## Which biaxial strain in the (010) plane gives NiPt3Si4 (Pm) the wanted in-plane stress

At what biaxial strain in the (010) plane does the in-plane stress of NiPt3Si4 (Pm) reach -3.95 GPa, within 0.40 GPa? Calculations with PET-OMat-S in UPET 0.3.1 answer this. The settings that can be computed are -2, -1, +1 and +2 %.

At +1 %, the first result is 1.77 GPa. The value so far is too high. It is known that more stretching needs more tensile stress. The next setting is therefore -1 %. It gives -2.02 GPa. By a straight line through the last two results, the target lies at about -2.0 %. -2 % is the nearest setting that can be used. It gives -3.99 GPa. This lies close enough to the target of -3.95 GPa. The search stops after three runs.